Which pressure gives the lattice parameter c we want for Si7C9 (Pmm2)

Goal: find the pressure that brings the lattice parameter c of Si7C9 (Pmm2) to 5.3669 Å, give or take 0.0007 Å. Method: rVV10, code: the unnamed code. The setup allows runs at 0, 0.5, 1, 1.5 and 2 GPa and at nothing in between.

We start at 0 GPa and get 5.3788 Å. Our last value was too high, and since pressure usually shortens the lattice parameters, we know where to look next. The run at 0.5 GPa gives 5.3749 Å. A linear estimate from the last two runs points to about 1.53 GPa. We run at the closest available setting, 1.5 GPa, and get 5.3674 Å. The result lies within the tolerance, and we stop the search at this point.

The runs described above are listed below in the order in which they were made.

\begin{tabular}{lr}
\hline
pressure (GPa) & c (Å) \\
\hline
0 & 5.3788 \\
0.5 & 5.3749 \\
1.5 & 5.3674 \\
\hline
\end{tabular}